I searched for the biaxial strain in the (100) plane at which the calculated in-plane stress of ZrPbSeO2 (P4mm) equals 1.832 GPa within 0.300 GPa. All runs used PBE in CP2K. Only a fixed set of settings could be run, namely -2, -1, +1 and +2 %.

A first run at −1 % resulted in −1.424 GPa. The last result was too low, and because more stretching needs more tensile stress, the following run used +2 %. It returned 2.672 GPa. The last two runs, joined by a straight line, point to about +1.4 %. I therefore calculated at +1 % and obtained 1.367 GPa. This search found no suitable setting. For the neighbouring settings +1 % and +2 %, the results lie on either side of 1.832 GPa, each outside the tolerance. I take +1 %, at 1.367 GPa, as the closest, and linear interpolation suggests about +1.4 %.